Which pressure gives ScAuCl4 (C2/m) a mean nearest-neighbour distance of 2.492 Å, within 0.002 Å? Each run is a PBE+D3(BJ) calculation in GPAW 26.7.0. Only the settings 0, 1.5, 3 and 6 GPa are open for runs.

First run at 0 GPa: 2.523 Å. Current value: too high. It is known that pressure usually brings the atoms closer together. This points to 1.5 GPa as the next setting, and it gives 2.515 Å.

On a straight line through the last two runs, the target falls at about 5.8 GPa. The run at 6 GPa, closest to that, gives 2.491 Å. That lies close enough to the target of 2.492 Å, and the search stops here after three runs.